### Searching among crystals of space group P4/nmm for a chosen elastic constant C11

The search covers 9 crystals of space group P4/nmm, with the goal of an elastic constant C11 of 104 GPa within 7 GPa. One candidate at a time is calculated with PET-OMAD-S, run in UPET.

Earlier calculations provide the mean nearest-neighbour distance for every candidate. These values are collected in the following table.

```
candidate	mean nearest-neighbour distance (Å)
TiPbN2	2.04
CaZn2Ge2	2.62
TaSiAs	2.60
KMgP	2.88
WMoO6	1.82
CaMgSi	2.84
NaLiS	2.56
HfPdGe	2.61
TaSiGe	2.60
```

Previous work on crystals of space group P4/nmm indicates that a larger mean nearest-neighbour distance usually accompanies a lower elastic constant C11. This relation helps decide which candidate to try next.

For TiPbN2, the first candidate, the result is 221 GPa. The value is above the target. The next candidate therefore has a larger mean nearest-neighbour distance: TaSiAs, at 2.60 Å, gives 242 GPa. The calculation for TaSiAs did not follow the rule of thumb, as its result lies further from the target. The mean nearest-neighbour distance is thus only a rough guide, and the search proceeds. As the result exceeds the target, we turn to a crystal with a larger mean nearest-neighbour distance, namely KMgP (2.88 Å), which yields 72 GPa. A straight line through the last two results puts the target at a mean nearest-neighbour distance of about 2.83 Å. Of the candidates left, CaMgSi (2.84 Å) comes nearest, and it gave 106 GPa. The result falls within the tolerance, so this crystal is the one sought, found after four runs.